The target was a volume per atom of 12.222 Å³, within 0.010 Å³, for Ga5InN6 (Cm), to be reached by choosing the strain along [001] under uniaxial stress. The calculations were done with r2SCAN in VASP 6.6.1. The calculations could be set up only at the following settings: 0, +1, +2 and +3 %.

At 0 %, the first result was 12.077 Å³.

The last value was too low. The next setting, +1 %, was taken from the side indicated by the fact that stretching a crystal usually gives it more volume, and the run gave 12.148 Å³.

From the last two runs, a linear estimate placed the target near +2.0 %. The closest setting that could be used was +2 %, where the value was 12.221 Å³.

Since this lay within the tolerance, the search was complete.